The question is at which biaxial strain in the (0001) plane the mean nearest-neighbour distance of PdTe2 (CdI2 type) reaches 2.6906 Å, within 0.0010 Å. Calculations with PBEsol in VASP answer it. Each run must use one of the settings -0.8, 0, +0.8 and +1.6 %.

A first calculation at 0 % yields 2.6973 Å. It is known that stretching a crystal usually moves its atoms apart. The value reached so far is too high. The next run therefore uses -0.8 %. Its result is 2.6909 Å. This is close enough to the target. No further runs are needed.